Among 11 films with (11-20) faces that contain sulfur, one was sought with an ionisation energy of 4.71 eV, within 0.06 eV. The r2SCAN calculations, run in the unnamed plane-wave code, took one candidate at a time. The atomic positions and cells came from an earlier relaxation with PBE.

Previous calculations supplied the starting point, namely the band gap of each candidate, listed here.

| candidate | crystal structure | film | band gap (eV) |
|---|---|---|---|
| CdPbSeS(11-20) | R3m | 4.2 Å | 2.23 |
| RbLuSO(11-20) | R3m | 3.7 Å | 3.34 |
| Cd4SeS3(11-20) | P3m1 | 10.6 Å | 1.96 |
| Pb4TeSeS2(11-20) | R3m | 11.0 Å | 1.00 |
| MgZn3Se2S2(11-20) | P3m1 | 10.0 Å | 2.69 |
| Cd3TeS2(11-20) | P-3m1 | 4.0 Å | 2.30 |
| Sn4PbTe2S3(11-20) | R3m | 8.6 Å | 1.14 |
| CdHgS2(11-20) | P3m1 | 8.4 Å | 1.64 |
| Pb4SeS3(11-20) | R-3m | 10.7 Å | 0.43 |
| Zn3CdS4(11-20) | P3m1 | 9.8 Å | 2.62 |
| NaNdS2(11-20) | R-3m | 4.1 Å | 1.65 |

This rule held for films with (11-20) faces that contain sulfur in earlier results: those with a larger band gap mostly had a higher ionisation energy. It shaped the order of the search.

CdPbSeS(11-20) was calculated first. Its ionisation energy came to 5.51 eV.

Since the value was above the target, Sn4PbTe2S3(11-20) was tried next, with a smaller band gap of 1.14 eV. The result was 4.70 eV.

This crystal met the target, and the search ended there.